The aim is to find the biaxial strain in the (001) plane at which Fe14CoNi (Cmmm) attains a density of 8.412 g/cm³, to within 0.020 g/cm³. Calculations with PBEsol in VASP provide the answer. Only the settings -1, 0, +1 and +2 % enter the calculations, so the answer must come from among them.

The first run, at 0 %, gives 8.523 g/cm³.

The value so far is too high. Since stretching a crystal usually lowers its density, the search moves to +1 %, which gives 8.414 g/cm³. This is within the tolerance of the target value, so the search ends.